The question was at which biaxial strain in the (110) plane the product of resistivity and mean free path of CuPd (CsCl type) reached 8.582 ×10⁻¹⁶ Ω m², within 0.020 ×10⁻¹⁶ Ω m². We answered it with PBEsol calculations in the unnamed plane-wave code. We could run the calculations at -1.5, 0, +1.5 and +3 % and at no other settings.

The search began at +1.5 %, which gave 8.631 ×10⁻¹⁶ Ω m².

That was too high. One run did not show which way to go, so we tried −1.5 %. It gave 8.375 ×10⁻¹⁶ Ω m².

The runs at −1.5 % and +1.5 % bracketed the target. The next run was at 0 %, in between. It gave 8.578 ×10⁻¹⁶ Ω m².

That fell within the tolerance. No further run was needed.